# Which of the crystals that contain tellurium has the wanted density?

The task is to find which of 10 crystals that contain tellurium has a density of 7.24 g/cm³, within 0.10 g/cm³. For this, the density of one candidate after another is calculated with rev-vdW-DF2, using VASP.

The mean atomic mass of each candidate is already known and is listed in the following table.

| candidate | mean atomic mass (u) |
|---|---|
| MoTeSe (Imm2) | 101 |
| WMoTe4 (Cm) | 132 |
| InTe (P6_3/mmc) | 121 |
| ZrHfTi2Te8 (P2/m) | 116 |
| Mo2Te3Se (Pmm2) | 109 |
| ReMoTe2SeS (P3m1) | 108 |
| Re2Te3Se (P2_1/m) | 139 |
| W2Sn2Te5Se3 (P3m1) | 123 |
| SnPbTeS (Pmn2_1) | 121 |
| Zr4Te4SeS3 (P3m1) | 88 |

In earlier results for crystals that contain tellurium, crystals with a higher mean atomic mass mostly showed a higher density. Candidates are therefore picked with this trend in mind. First, Zr4Te4SeS3 is calculated, and a value of 5.37 g/cm³ is found. The result lies below the target. For this reason Mo2Te3Se is taken next, as its mean atomic mass is higher (109 u). A value of 7.48 g/cm³ is obtained. A linear estimate from the last two results gives a mean atomic mass of about 107 u for the target. Among those left, ReMoTe2SeS is nearest with 108 u. It gives 8.26 g/cm³. For ReMoTe2SeS, the result moved away from the target rather than towards it. It can be seen that mean atomic mass is not the only thing that matters. The search is therefore carried on. A lower mean atomic mass should bring the value down, so MoTeSe is chosen, with 101 u. Its result is 7.28 g/cm³. Since the result is close enough to the target, 7.24 g/cm³, this crystal is taken as the answer.